Tuning the change in volume per atom of BaZr2PbO6 (Amm2) by pressure

Calculations (r2SCAN, GPAW) are used to find at which pressure the change in volume per atom of BaZr2PbO6 (Amm2) equals −4.65 %, to within 0.30 %. Calculations can be carried out at 3, 6, 9 and 12 GPa and at no other settings.

Starting at 12 GPa, a value of −6.70 % is found. 9 GPa was chosen next, because the first run, made at one end of the range, had given a value that was too low and left settings on only one side. It gave −5.24 %. Right direction, too short a step. A run further on, at 3 GPa, gives −1.93 %. The runs at 3 GPa and 9 GPa lie on either side of the target, so 6 GPa is tried. −3.67 % is obtained. The search ends without a match. 6 GPa and 9 GPa are adjacent settings whose results bracket the target of −4.65 %, yet both fall outside the tolerance. 9 GPa comes closest, at −5.24 %. Linear interpolation between them gives about 7.9 GPa for the target.